**Search among crystals that contain indium for a specified bulk modulus**

Among 15 crystals that contain indium, the one with a bulk modulus of 55.25 GPa, within 5.00 GPa, was sought. The bulk modulus was calculated for one candidate at a time with SevenNet-0 in SevenNet.

For each candidate, the volume per atom is known from previous calculations and is shown in the table below.

```
candidate            volume per atom (Å³)
InAg2Au (P3m1)                     19.687
Sc2AlGa3In2O12 (R3)                11.047
In6Sb2AsP3 (Pm)                    30.101
InBi2 (P6/mmm)                     31.336
NaInF4 (R-3m)                      13.386
Y2AlInO6 (R3)                      12.484
GaIn3Sb4 (P-43m)                   34.908
Mg3In (Cu3Au type)                 22.839
In2SbP (R3m)                       31.383
Ga3InSb4 (Amm2)                    31.657
InAu2Pd (I-4m2)                    18.036
ScZnInO4 (R3m)                     13.065
InFe2Co4Pb (R-3m)                  13.598
AlGaIn2As2P2 (Pm)                  24.716
Al3GaIn2P3N3 (Cm)                  17.124
```

The selection was guided by earlier results for crystals that contain indium, in which a larger volume per atom is mostly accompanied by a lower bulk modulus.

For GaIn3Sb4, the first candidate, the calculation gave 36.55 GPa.

As the value fell short of the target, Ga3InSb4, whose volume per atom is smaller at 31.657 Å³, was calculated next and gave 38.82 GPa.

This result is too low, so a candidate with a smaller volume per atom was taken next: InBi2, with a volume per atom of 31.336 Å³. It gave 41.12 GPa.

Too low a result led to the choice of a crystal with a smaller volume per atom, namely In6Sb2AsP3 (30.101 Å³), which yielded 42.40 GPa.

A crystal with a smaller volume per atom was needed after this low value, and AlGaIn2As2P2, at 24.716 Å³, was calculated, giving 59.25 GPa.

This crystal was therefore identified as the one sought, after five runs.